Among 14 crystals that contain iron, which one has a net spin moment per atom of 0.83 μB, within 0.06 μB? We calculate the net spin moment per atom one candidate at a time with PBE in VASP. To start with, this is the mean nearest-neighbour distance of each candidate from earlier calculations:

```
candidate,mean nearest-neighbour distance (Å)
Sc2TiFeO6 (Amm2),1.884
MnFeCoPd (Amm2),2.519
La2CrFeO6 (P4/mmm),2.091
FeMo3N4 (P2/m),2.131
LaAl2FeO6 (R32),1.965
Mg6CdFeO8 (P4/mmm),2.121
Mn2FeNi4Pt (P4mm),2.520
FeCo2Pt (Cm),2.537
Mn3FeSi4 (R3),2.276
Fe2CoCu (Cmmm),2.530
Hf3Fe8W (P3m1),2.548
Fe3Ni3Si2 (Pmmm),2.460
FePt2 (I4/mmm),2.662
K2FeCuH6 (P4/mmm),1.873
```

We lean on earlier results for crystals that contain iron here, which show that those with a larger mean nearest-neighbour distance mostly also have a larger net spin moment per atom.

The first candidate is La2CrFeO6, with a net spin moment per atom of 0.60 μB. The value is too low. The next choice is therefore FeMo3N4, which has a larger mean nearest-neighbour distance of 2.131 Å, and its result is 0.33 μB. Contrary to the rule of thumb, FeMo3N4 ends up further from the target. Clearly more than the mean nearest-neighbour distance matters, but the search continues. We're below the target, so we pick Mn3FeSi4, whose mean nearest-neighbour distance of 2.276 Å is larger. That gives 0.37 μB. Since that is too low, Fe3Ni3Si2, with a larger mean nearest-neighbour distance of 2.460 Å, is next. Result: 0.81 μB. That settles it: this crystal is the one we were looking for.